The aim of this series of runs is to find the strain along [001] under uniaxial stress at which the band gap of Ag2GeO2 (C2/c) reaches 1.259 eV, within 0.007 eV. Each run is a PBE calculation in CP2K 2026.2. The crystal structures used here had already been relaxed with PBEsol before these calculations were run. The settings available for runs are 0, +1, +2 and +3 %, and each run uses exactly one of them.

The first run, at 0 %, gives 1.207 eV. The search began at one end of the settings, where the result turned out too low. Only one direction was left open after that, and the following run, at +1 %, gave 1.256 eV. That result lies close enough to the target of 1.259 eV, and no further runs were needed.